Goal: find which of 13 crystals that contain carbon has an elastic constant C12 of 59.2 GPa, within 5.0 GPa. The elastic constant C12 is calculated for one candidate at a time with PET-OMat-S in UPET. The candidates, with formation energy as known from earlier calculations:

| candidate | formation energy (eV/atom) |
|---|---|
| Hf2Si4Ge5C (P3m1) | 0.306 |
| Zr2Ga6C (Fm-3m) | 0.110 |
| TiTaC (P3m1) | −0.637 |
| Si2GeC3 (P6_3mc) | −0.041 |
| Y3TlC (Pm-3m) | −0.538 |
| Ti4CN3 (P4/mmm) | −1.575 |
| Ge7C (P3m1) | 0.340 |
| Si5Sn3C4 (P3m1) | 0.526 |
| Mn6AlNiC2 (P4/mmm) | −0.120 |
| NbVC (P3m1) | −0.448 |
| TiTaC (R3m) | −0.609 |
| ZrNb2CN2 (P3m1) | −1.034 |
| Pb3C (P-4m2) | 0.821 |

In crystals that contain carbon, formation energy is a useful guide, since earlier results mostly pair a higher formation energy with a lower elastic constant C12. Ge7C is calculated first and gives 44.8 GPa. Since the value is too low, Hf2Si4Ge5C is tried next for its lower formation energy of 0.306 eV/atom. It gives 57.2 GPa. Close enough to 59.2 GPa, so this crystal is the one looked for.